Finding the share of As replaced by P that gives AlGaIn4As6 (Cm) the wanted density

The task here is to find the share of As replaced by P at which AlGaIn4As6 (Cm) has a density of 4.33 g/cm³, allowing 0.04 g/cm³ either way. The calculations use PBE in VASP. I can only run the calculation at the following settings: 0, 16.7, 66.7, 83.3 and 100 %.

A run at 100 % comes first, and it yields 4.20 g/cm³.

The first run sat at one end of the available settings and fell short. That leaves me settings on one side only. The next is 83.3 %, and it gives 4.36 g/cm³.

That is close enough to the target of 4.33 g/cm³, and I stop after two runs.